Candidates with a given work function from films that contain silicon

This section looks for a crystal among 12 films that contain silicon whose work function is 3.8 eV, within 0.1 eV. Candidates are calculated one after another with PBE in VASP. From earlier calculations, the candidates have the following values of the mean nearest-neighbour distance.

| candidate | crystal structure | film | mean nearest-neighbour distance (Å) |
|---|---|---|---|
| TiPtSi2(010) | Pmc2_1 | 4.7 Å | 2.46 |
| HfTiSi2(100) | Pmn2_1 | 3.7 Å | 2.53 |
| SiC3(11-20) | R3m | 7.1 Å | 1.59 |
| ZrSiGe(010) | Fdd2 | 4.6 Å | 2.56 |
| ScNi2Si2(100) | I4/mmm | 3.8 Å | 2.31 |
| SiSnC2(11-20) | P3m1 | 5.0 Å | 1.90 |
| Co2PdRuSi4(100) | – | 9 Å, Pd at the surface | 2.34 |
| TiIrSi2(010) | Pmc2_1 | 9.3 Å | 2.41 |
| Ni2Si(100) | Pnma | 10.0 Å | 2.31 |
| CoRuSi2(100) | P2_1 | 9.2 Å | 2.32 |
| ZrNbSi2(11-20) | R-3m | 5.6 Å | 2.54 |
| CoAuSi2(010) | Pmc2_1 | 18.1 Å | 2.33 |

Guided by earlier results for films that contain silicon, the search assumes that a larger mean nearest-neighbour distance mostly means a smaller work function.

First in line is TiPtSi2(010), with a work function of 4.7 eV.

That is too high, so a crystal with a larger mean nearest-neighbour distance comes next: ZrSiGe(010), with 2.56 Å. It gives 3.8 eV.

This crystal is the one that was looked for, found after two runs.